# Finding the pressure that gives Cu2HgSiS4 (I-42m) the wanted band gap

The goal is a band gap of 0.363 eV for Cu2HgSiS4 (I-42m), within 0.020 eV. We change the pressure and calculate the band gap with WC, using GPAW 26.7.0. Before these calculations, the structures were relaxed with a different method, HSE06. The available settings are 0, 2, 4, 6 and 8 GPa. No other values can be used.

Run 1 is at 4 GPa. We get 0.531 eV.

The result is above the target. To find the direction, we run at 0 GPa. This gives 0.363 eV.

This lies within the tolerance. The search took two runs.